Finding the strain along [010] under uniaxial stress at which NaLaZn2Ag2 (Cm) reaches a target volume per atom

In this protocol the strain along [010] under uniaxial stress is varied until the volume per atom of NaLaZn2Ag2 (Cm), calculated with PBEsol in VASP, matches 21.403 Å³ within 0.010 Å³. Runs are available at -1.6, -0.8, 0, +0.8 and +1.6 % and at no other setting.

The search opens with a run at 0 %, which gives 21.317 Å³. As the current result is too low and stretching a crystal usually gives it more volume, the search continues on the side this indicates, with +1.6 %. That run gives 21.444 Å³.

A linear estimate based on the two latest runs puts the target near +1.08 %. Running at +0.8 %, the nearest available setting, we obtain 21.377 Å³. Since +0.8 % and +1.6 % are adjacent settings whose results bracket the target of 21.403 Å³, and neither result falls within the tolerance, the search closes without success. The best available choice is +0.8 %, at 21.377 Å³, and the straight line joining the two results meets the target at about +1.11 %.